The target is a formation energy of -1.8612 eV/atom, within 0.1000 eV/atom, among 12 crystals of space group Cmmm. Each candidate's formation energy is calculated in turn with PBEsol in SIESTA. Below is the mean nearest-neighbour distance of each candidate, taken from earlier calculations.

```
candidate,mean nearest-neighbour distance (Å)
Ta2Nb2CN3,2.176
TiGeO4,1.923
BaSrAl8,2.805
Mg2InSn,3.168
TaMo,2.735
TiTaO4,1.996
ZrSnSe4,2.665
VGaS4,2.332
ZrHf3N4,2.245
TaNb2VO8,1.982
TiSO,2.098
LiGaO2,1.887
```

For crystals of space group Cmmm, earlier results show a higher formation energy mostly in those with a larger mean nearest-neighbour distance. The search follows this. First candidate: TiTaO4, giving -3.1363 eV/atom. The result is below the target, so I took VGaS4, with a larger mean nearest-neighbour distance of 2.332 Å. It gives -0.5650 eV/atom. A straight line through the last two results puts the target at a mean nearest-neighbour distance of about 2.163 Å. Of those left, Ta2Nb2CN3 comes nearest (2.176 Å), and it gives -1.2189 eV/atom. Above the target. TiSO has a smaller mean nearest-neighbour distance, 2.098 Å, and gives -2.2008 eV/atom. The search is done and did not find the crystal. Judging from the rule and the four runs made, it should have a mean nearest-neighbour distance between 2.098 Å and 2.176 Å, and none of the candidates not yet tried lies between those values. Of what was computed, TiSO came closest at -2.2008 eV/atom.